Task: find the pressure at which CuAu (P4/mmm) has a density of 16.67 g/cm³ (tolerance 0.07 g/cm³). Calculations are run with PBEsol in the unnamed code. Calculations can be carried out at 0, 5, 10 and 20 GPa and at no other settings.

Starting at 0 GPa, a value of 15.22 g/cm³ is found. Because pressure raises the density, and the value obtained so far is too low, the search was moved to 10 GPa. This run gave 16.01 g/cm³.

The last two runs, joined by a straight line, put the target near 18.4 GPa. At 20 GPa, the nearest available setting, 16.68 g/cm³ is obtained. This meets the target of 16.67 g/cm³ within the tolerance. No further runs were made.